Among 9 crystals of space group I4/mmm that contain copper, we seek one with a density of 8.68 g/cm³ (within 0.20 g/cm³). Candidates are calculated singly, with r2SCAN in VASP, until one meets this.

The table below gives the mean atomic mass of each candidate, which is known in advance.

| candidate | mean atomic mass (u) |
|---|---|
| ZnCu2 | 64 |
| CsCuO | 71 |
| ScAl8Cu4 | 40 |
| Ca3Cu2Cl2O4 | 35 |
| Cu8Ru | 68 |
| Zn4Ni3Cu | 63 |
| RbCuO | 55 |
| KCuO | 40 |
| NaCuO | 34 |

Since earlier results for crystals of space group I4/mmm that contain copper show the density mostly to be higher when the mean atomic mass is higher, the candidates are chosen with this in mind.

We start with Ca3Cu2Cl2O4. Its density is 4.00 g/cm³. The result is below the target. We therefore move to a higher mean atomic mass and take Zn4Ni3Cu (63 u), which gives 8.80 g/cm³. This crystal meets the requirement, and the search is complete.